To identify which of 13 point defects in crystals that contain nitrogen has a maximum gap near the Fermi level of 1.97 eV within 0.10 eV, we compute the maximum gap near the Fermi level of individual candidates sequentially with PBE in the unnamed code. For each candidate, the distance to the site's neighbours has been determined in earlier calculations. These values are collected below.

```
candidate  crystal structure                      defect  mean distance to neighbours (Å)
Mg2SiSnN4                I-4   S-doped, cell of 40 atoms                            2.219
MgZnSi2N4               P2_1   O-doped, cell of 32 atoms                            1.735
ScAlIn2N4              P-42m                    6.25% Cd                            2.247
NaGe2N3               Cmc2_1   O-doped, cell of 36 atoms                            1.895
Ge3N4                  Fd-3m   S-doped, cell of 28 atoms                            2.339
TaNO                  P2_1/c  As-doped, cell of 24 atoms                            2.353
AlGaB4N6                  Cm  Zn-doped, cell of 72 atoms                            1.891
AlGaInN3                  Cm  Ge-doped, cell of 36 atoms                            1.925
Sc3InN4               P4/mmm  Ge-doped, cell of 32 atoms                            2.175
ZnSiN2                  P3m1  Ge-doped, cell of 36 atoms                            2.251
ScAlGa4N6                 Cm   P-doped, cell of 36 atoms                            2.310
HfGe5N8                   Pm   C-doped, cell of 28 atoms                            1.925
BN                  wurtzite   C-doped, cell of 72 atoms                            1.583
```

As earlier results for point defects in crystals that contain nitrogen show, candidates whose distance to the site's neighbours is larger usually have a maximum gap near the Fermi level that is smaller. The search is steered by this trend.

We begin with Ge-doped ZnSiN2, for which the maximum gap near the Fermi level comes out as 0.68 eV.

With the result too low, Ge-doped AlGaInN3 is selected for its smaller distance to the site's neighbours (1.925 Å). Its calculated value is 1.25 eV.

The value lies below the target. The next candidate, O-doped MgZnSi2N4, has a smaller distance to the site's neighbours of 1.735 Å and gives 2.88 eV.

A straight line through the last two results places the target at a distance to the site's neighbours of about 1.841 Å. Among the remaining candidates, Zn-doped AlGaB4N6 (1.891 Å) comes closest and gives 3.96 eV.

The result for Zn-doped AlGaB4N6 moved away from the target, contrary to the rule of thumb, indicating that the distance to the site's neighbours is not the only factor. The search continues. With the result too high, O-doped NaGe2N3 is selected for its larger distance to the site's neighbours (1.895 Å). Its calculated value is 1.93 eV.

After five runs, O-doped NaGe2N3 is found to meet the target, with 1.93 eV.